This search finds the biaxial strain in the (111) plane for which the density of CaMgGe (half-Heusler) equals 3.04 g/cm³ within 0.01 g/cm³. Calculations: r2SCAN, GPAW 26.7.0. We can only run the calculations at -3, -2, -1 and 0 %.

A first calculation at 0 % returns 2.93 g/cm³.

Because stretching a crystal usually lowers its density, a result that is too low calls for a move toward -2 %. That run gives 3.01 g/cm³.

The linear estimate is about -2.8 %. We use -3 %, the nearest setting, and obtain 3.04 g/cm³.

This lies within the tolerance of the target. The search took three runs.